Target: a density of 5.06 g/cm³ ± 0.02 g/cm³ for Ba2YInSe5 (Cmc2_1), by adjusting the biaxial strain in the (001) plane. Calculations: PET-OMat-S, UPET 0.3.1. Runs are restricted to 0, +1.5, +3 and +4.5 %, and no other settings can be requested.

We start at 0 % and obtain 5.18 g/cm³.
So far the result is too high. It is known that stretching a crystal usually lowers its density, so +1.5 % is the next setting to try. It gives 5.11 g/cm³.
A straight line through the two latest runs hits the target near +2.6 %, so the next run is at +3 %. It gives 5.03 g/cm³.
Neither +1.5 % nor +3 % gives a result within the tolerance, although the target 5.06 g/cm³ lies between them and no setting lies in between. Of the two, +3 % is closer, with 5.03 g/cm³. A linear estimate places the target at about +2.4 %.